## Co3Ru2Si10 (R-3m): density against pressure

We seek the pressure at which Co3Ru2Si10 (R-3m) has a density of 5.339 g/cm³, to within 0.020 g/cm³. The density is calculated with PET-OMat-S using UPET 0.3.1. Consider only 0, 2.5, 5 and 10 GPa, since runs at any other setting are not possible here.

The first run, at 2.5 GPa, gives 5.372 g/cm³.

The current result is too high. It is known that pressure raises the density. The search therefore moves to 0 GPa, which gives 5.293 g/cm³. The search ends without a setting that meets the target 5.339 g/cm³. The results for the neighbouring settings 0 GPa and 2.5 GPa bracket it, yet both lie outside the tolerance. Setting 2.5 GPa comes closest, with 5.372 g/cm³. By linear interpolation, the target would be reached at about 1.5 GPa.